## Searching antimony-doped crystals for a wanted change in volume per atom

The task here is to pick out, from 14 antimony-doped crystals, one with a change in volume per atom of 2.31 % to within 0.10 %. The change in volume per atom is calculated one crystal after another, using PET-OMAD-S in UPET. Here is the distance to the site's neighbours for each candidate, taken from earlier calculations.

| candidate | crystal structure | defect | mean distance to neighbours (Å) |
|---|---|---|---|
| Ba2Nb5O9 | P4/mmm | Sb-doped, cell of 32 atoms | 2.2535 |
| HfTiSi2 | P2_1/m | Sb-doped, cell of 32 atoms | 2.7438 |
| Ge11Sn5 | Pmm2 | Sb-doped, cell of 32 atoms | 2.6883 |
| IrSn2 | fluorite | Sb-doped, cell of 24 atoms | 2.7237 |
| Au5Sn | R32 | Sb-doped, cell of 24 atoms | 2.9580 |
| CdPbTeSe | R3m | Sb-doped, cell of 28 atoms | 3.0401 |
| CdF2 | fluorite | Sb-doped, cell of 24 atoms | 2.3012 |
| Nb3Sn | Pm-3n | Sb-doped, cell of 32 atoms | 2.9288 |
| Ti4Si5Ge3 | C2 | Sb-doped, cell of 36 atoms | 2.7714 |
| SiGe4Sn | P3m1 | Sb-doped, cell of 24 atoms | 2.6403 |
| HgZnTe2 | I-42d | Sb-doped, cell of 32 atoms | 2.6353 |
| Sc5Pb3 | P6_3/mcm | Sb-doped, cell of 32 atoms | 3.1359 |
| SiGeSnN4 | Cm | Sb-doped, cell of 28 atoms | 2.0898 |
| PdPtSiGe | P2_1/m | Sb-doped, cell of 32 atoms | 2.7647 |

Earlier results for antimony-doped crystals show that those with a larger distance to the site's neighbours mostly have a smaller change in volume per atom. That guides which candidate to try. I started with Sb-doped SiGe4Sn, which gives a change in volume per atom of 0.55 %. That's too low, so next is a crystal with a smaller distance to the site's neighbours: Sb-doped Ba2Nb5O9, at 2.2535 Å. It gives 3.51 %. The last two results, joined by a straight line, point to a distance to the site's neighbours of about 2.4103 Å. Among the candidates left, Sb-doped CdF2 is nearest, with 2.3012 Å, and gives 2.15 %. Nothing found after three runs. The goal was 2.31 %, and the results point to a distance to the site's neighbours somewhere between 2.2535 Å and 2.3012 Å. No candidate left to try sits in that range. The nearest value came from Sb-doped CdF2, with 2.15 %.